Selection of crystals that contain gallium by minimum optical phonon frequency

The question was which of 14 crystals that contain gallium had a minimum optical phonon frequency of 30.7 cm⁻¹, within 4.0 cm⁻¹. It was answered by r2SCAN calculations in the unnamed code, one candidate after another. The volume per atom of each candidate was known from earlier calculations and is listed below.

| candidate | volume per atom (Å³) |
|---|---|
| Ga4SbAsP2 (R3m) | 22.90 |
| Al5GaP3N3 (P3m1) | 14.96 |
| Ga2PN (Pmn2_1) | 15.38 |
| ScGa2N3 (Imm2) | 12.35 |
| Ga2O3 (P6_3/mmc) | 10.19 |
| Ga2In2Sb3As (Pmm2) | 30.30 |
| Ga7Sb6As (R3m) | 27.97 |
| AlGa4N5 (I-4m2) | 11.18 |
| AlGa2In2P5 (R3m) | 22.46 |
| Al2GaInN4 (Pm) | 11.80 |
| Ga3In2As2P3 (R3m) | 23.43 |
| Ga2In4Sb3As3 (P3m1) | 29.84 |
| LiGa2 (fluorite) | 17.06 |
| LuGa2InO6 (P-3m1) | 11.70 |

For crystals that contain gallium, earlier results indicated that the minimum optical phonon frequency is mostly lower where the volume per atom is larger. This was used to pick candidates. The search began with Ga2O3, whose minimum optical phonon frequency came out as 94.8 cm⁻¹. Being too high, this pointed to a crystal with a larger volume per atom. The choice was Ga4SbAsP2, with 22.90 Å³, and it gave 43.8 cm⁻¹. From the last two results, a straight line pointed to a volume per atom of about 26.16 Å³. The remaining crystal closest to this was Ga7Sb6As, with 27.97 Å³. Its result was 28.5 cm⁻¹. The search ended here, since this crystal was the one being looked for.